We want to find, among 10 crystals that contain nitrogen, one with a mean nearest-neighbour distance of 2.1412 Å (within 0.0200 Å). Each candidate is calculated in turn using PBEsol in SIESTA 5.4.2.

Each candidate's mean atomic mass is known beforehand and shown below.

| candidate | structure | mean atomic mass (u) |
|---|---|---|
| YScAlN3 | Imm2 | 34 |
| Si2GeN4 | Imma | 26 |
| Li5MoAsPN | Pmmm | 28 |
| Ti2N | rutile | 37 |
| MgGeN2 | R3m | 31 |
| HfTi2NbN4 | Pmm2 | 53 |
| Hf3CN2 | C2/m | 96 |
| B3PN2 | I-4m2 | 15 |
| AlGaIn2N4 | Pm | 48 |
| Ga4As3N | P-43m | 65 |

Earlier results show that, for crystals that contain nitrogen, those with a higher mean atomic mass mostly have a larger mean nearest-neighbour distance. The choice of candidates follows this. The first candidate is Ti2N, with a mean nearest-neighbour distance of 2.0620 Å. The value is below the target. A crystal with a higher mean atomic mass is needed, so I took HfTi2NbN4 (mean atomic mass of 53 u), and it gives 2.1323 Å. So this is the one, and the search ends after two runs.